**Tuning YOF (R-3m) to a wanted lattice parameter c by varying the pressure**

At what pressure does YOF (R-3m) reach a lattice parameter c of 18.6310 Å, to within 0.0200 Å? Calculations with PBEsol in GPAW 26.7.0 can settle this. You can't pick an arbitrary value here. Runs are possible only at 0, 2.5, 5 and 10 GPa.

At 5 GPa the result is 18.5122 Å.

At this point the result is too low. The physics helps here: pressure usually shortens the lattice parameters. So 2.5 GPa is the sensible next step, and it returns 18.6205 Å. That is within the tolerance, so the search stops here.